Locating the biaxial strain in the (0001) plane that yields a desired band gap for HgO (P3_221)

We determine the biaxial strain in the (0001) plane at which HgO (P3_221) attains a band gap of 1.25 eV to within 0.01 eV, using PBE+D3(BJ) in Quantum ESPRESSO 7.5. No setting other than -1.5, -0.75, 0, +0.75 and +1.5 % can be sampled.

We start at 0 % and obtain 1.22 eV.

With the result below the target and only one point available, a run at -0.75 % tests the direction. It returns 1.19 eV.

Drawing a straight line through the last two results points to about +0.75 %. The run at +0.75 %, closest to this, gives 1.25 eV.

The result is close enough to the target of 1.25 eV, so no further runs are needed.